**How to tune the mean nearest-neighbour distance of InP (zinc blende) through the share of P replaced by As**

Here we search for the share of P replaced by As that gives InP (zinc blende) a mean nearest-neighbour distance of 2.5599 Å, to within 0.0050 Å. The calculations are done with PET-OMAD-S, using UPET 0.3.1. Only the following settings are open to us for calculations: 0, 25, 50, 75 and 100 %. Any answer must come from one of these.

To start, we run the calculation at 50 %. It gives 2.5762 Å.

So far the value is too high. To learn which way to move, we need a second point, and we take it at 100 %. The result is 2.6383 Å.

Moving that way took us further from the target. We therefore go to the other side, to 25 %. The result is 2.5614 Å.

This is close enough to the target of 2.5599 Å, so the search ends after three runs.